### Searching crystals that contain sulfur for a given minimum direct gap

The question was which of 8 crystals that contain sulfur has a minimum direct gap of 1.561 eV, within 0.090 eV. I calculated the minimum direct gap one candidate at a time with TPSS in Quantum ESPRESSO. Before these calculations, I relaxed the structures with PBE.

For guidance I had the mean atomic mass of all candidates already, as in this table.

```
candidate,structure,mean atomic mass (u)
NaS,P-62m,27.52
KZrCuS3,Cmcm,48.34
CdZnS2,R3m,60.48
ZrHf2TiS8,C222,62.71
MgZn3S4,Cm,43.59
Ba3WS6,Fm-3m,78.82
ZnS,P6_3mc,48.72
CdHSCl,P6_3mc,45.23
```

For crystals that contain sulfur, previous results suggest that the mean atomic mass and the minimum direct gap mostly move in opposite directions. Candidates with a higher mean atomic mass should therefore have a smaller minimum direct gap, and I chose on that basis. First up was ZrHf2TiS8, with a result of 0.258 eV. That is too low, so the next candidate needed a lower mean atomic mass: MgZn3S4, with 43.59 u. It gave 2.475 eV. Drawing a straight line through the last two points suggests a mean atomic mass of roughly 51.47 u. The closest remaining candidate is ZnS, at 48.72 u, which gave 2.255 eV. The last two results, joined by a straight line, point to a mean atomic mass of about 64.90 u. Among those left, CdZnS2 (R3m) is closest with 60.48 u. Its result was 1.463 eV. Unfortunately, the search ended without finding it. What the results and the search rule point to is a mean atomic mass between 48.72 u and 60.48 u, and there is no untested candidate left in that range. The closest value was that of CdZnS2 (R3m), at 1.463 eV.